To determine the biaxial strain in the (0001) plane at which BN (P-6m2) attains a volume per atom of 8.664 Å³, within 0.030 Å³, a series of LDA calculations was carried out in ABINIT. Only the settings -3, -2, -1 and 0 % can be examined, as the runs are restricted to these values.

The first calculation, at −2 %, gives 8.312 Å³.

It is known that stretching a crystal usually gives it more volume. As the result so far was too low, the search continued with 0 %, yielding 8.652 Å³.

This is close enough to the target of 8.664 Å³, and the search ended after two runs.